Crystals of space group Amm2 that contain oxygen: screening for a target density

Among 17 crystals of space group Amm2 that contain oxygen, a crystal with a density of 6.253 g/cm³ is sought, within a tolerance of 0.100 g/cm³. Each candidate is calculated in turn, with SevenNet-l3i5 in SevenNet.

The following table gives the known mean atomic mass of each candidate.

<table>
<tr><th>candidate</th><th>mean atomic mass (u)</th></tr>
<tr><td>Ba2CaZr3O9</td><td>48.8</td></tr>
<tr><td>Rb3KHg2O4</td><td>76.1</td></tr>
<tr><td>KLaHf2O6</td><td>63.1</td></tr>
<tr><td>BaSrTi2O6</td><td>41.7</td></tr>
<tr><td>Nb6PbO16</td><td>44.4</td></tr>
<tr><td>Zr2HfGeO8</td><td>46.8</td></tr>
<tr><td>Sr2ZrHfO6</td><td>54.1</td></tr>
<tr><td>KLaTi2O6</td><td>37.0</td></tr>
<tr><td>Sr2ZrSnO6</td><td>48.1</td></tr>
<tr><td>Ba2Sr2RuMoO8</td><td>55.4</td></tr>
<tr><td>MgZnCd2S2O2</td><td>51.3</td></tr>
<tr><td>Y3BiSe2O4</td><td>69.8</td></tr>
<tr><td>Mn2SeSO8</td><td>29.1</td></tr>
<tr><td>K2TaBiO6</td><td>56.4</td></tr>
<tr><td>KCuH2O2</td><td>22.8</td></tr>
<tr><td>ZrHfGe2O6</td><td>51.1</td></tr>
<tr><td>KLaZr2O6</td><td>45.6</td></tr>
</table>

Among crystals of space group Amm2 that contain oxygen, a higher mean atomic mass has in earlier results mostly gone with a higher density, and the selection is made accordingly.

The first calculation, for KLaZr2O6, yielded 5.136 g/cm³.

The result falls short of the target. The next candidate is therefore K2TaBiO6, whose mean atomic mass is higher at 56.4 u. Its result was 6.505 g/cm³.

Drawing a straight line through the previous two results pointed to a mean atomic mass of about 54.4 u. Among those left, Sr2ZrHfO6 (54.1 u) was closest. Its result was 6.176 g/cm³.

This identifies the crystal in question, and no further candidates were examined.